Which of 12 films with (10-10) faces has an electron affinity of 3.80 eV, within 0.06 eV? The electron affinity is calculated with r2SCAN in GPAW, one candidate at a time. All structures were relaxed with PBE before these calculations. Values of band gap for all candidates are available from previous calculations:

| candidate | crystal structure | film | band gap (eV) |
|---|---|---|---|
| AlGa5N6(10-10) | P31m | 4.8 Å | 1.703 |
| SiC(10-10) | wurtzite | 13.4 Å, H-capped | 3.035 |
| HgS(10-10) | wurtzite | 3.7 Å | 1.183 |
| ZnS(10-10) | wurtzite | 10.0 Å | 2.726 |
| Si(10-10) | R-3 | 3.4 Å, H-capped | 2.972 |
| GaP(10-10) | wurtzite | 6.7 Å | 1.831 |
| CuCl(10-10) | wurtzite | 16.6 Å | 1.181 |
| CdTe(10-10) | wurtzite | 16.2 Å | 1.466 |
| CsInI2(10-10) | P-3m1 | 17.9 Å | 2.800 |
| GaN(10-10) | wurtzite | 13.9 Å | 1.935 |
| AlGa2In3As3P3(10-10) | P31m | 12.3 Å | 1.388 |
| SiGe(10-10) | wurtzite | 10.3 Å, H-capped | 1.068 |

In earlier results for films with (10-10) faces, the electron affinity is mostly smaller when the band gap is larger. This relation is used to select the next candidate.

The search starts with CuCl(10-10), which gives 4.12 eV. Too high. Moving to a larger band gap, the next candidate is CdTe(10-10) (1.466 eV), with a result of 4.11 eV. Since the value exceeds the target, a crystal with a larger band gap is chosen next. This is GaP(10-10), at 1.831 eV, which gives 3.77 eV. The result agrees with the target of 3.80 eV within the tolerance. The search ends with this crystal.